Goal: find the biaxial strain in the (001) plane at which the volume per atom of Ti5NbN6 (C2/m) reaches 9.50 Å³, within 0.04 Å³. We run PBEsol calculations in the unnamed code. The setup allows runs at -3, -1.5, 0, +1.5 and +3 % and at no other settings.

We start at +1.5 % and get 9.70 Å³. So far the value is too high, and stretching a crystal usually gives it more volume. This points to -1.5 % as the next setting. It gives 9.31 Å³. A straight line through the last two runs reaches the target at about 0.0 %. The nearest available setting is 0 %, and it gives 9.50 Å³. That lies close enough to 9.50 Å³, and the search ends after three runs.